Our task is to find the biaxial strain in the (010) plane for which the mean nearest-neighbour distance of Cd7Te2Se2S3 (Imm2) comes to 2.6488 Å, allowing a deviation of 0.0007 Å. The calculations are done with SevenNet-l3i5 in SevenNet 0.13.0. The available settings are -1, -0.5, 0, +0.5 and +1 %. Any answer therefore has to be one of these values.

A first run at -0.5 % returns 2.6421 Å.

The result so far is too low. Since stretching a crystal usually moves its atoms apart, the next setting should lie on the side that corrects this, so we ran +0.5 %, which gave 2.6493 Å. This meets the target within the tolerance, and the search stops here. All together, two runs were made.